Ce2ZrO6 (P-3m1) and its volume per atom: a scan of biaxial strain in the (0001) plane

The volume per atom of Ce2ZrO6 (P-3m1) is calculated at several values of biaxial strain in the (0001) plane with PBE in GPAW 26.7.0, until it reaches 12.74 Å³ to within 0.02 Å³. The settings open to calculation are limited to -0.8, 0, +0.8 and +1.6 %.

At 0 %, the first calculation gives 12.78 Å³. At this stage the result is too high. It is known that stretching a crystal usually gives it more volume, so the search moved to -0.8 %, which gave 12.69 Å³. The search ends without a match. Settings -0.8 % and 0 % are neighbours whose results bracket 12.74 Å³, yet both fall outside the tolerance. Of the two, 0 % comes closest at 12.78 Å³. Linear interpolation puts the target at roughly -0.36 %.